## Finding the strain along [100] under uniaxial stress at which SrTiO3 (Amm2) reaches a set mean nearest-neighbour distance

The task is to find the strain along [100] under uniaxial stress at which SrTiO3 (Amm2) has a mean nearest-neighbour distance of 2.0551 Å, within 0.0010 Å. The runs use PBEsol in the unnamed plane-wave code. The setting must be one of -0.8, 0, +0.8 and +1.6 %, as no other runs are possible.

Run one is made at +1.6 % and gives 2.0804 Å. Known from physics: stretching a crystal usually moves its atoms apart. With the current value too high, the search moves to +0.8 % and obtains 2.0736 Å. Drawing a straight line through the last two results puts the target at about −1.38 %, so −0.8 % is run next and gives 2.0549 Å. The search therefore ends here, after three runs, with a result close enough to 2.0551 Å.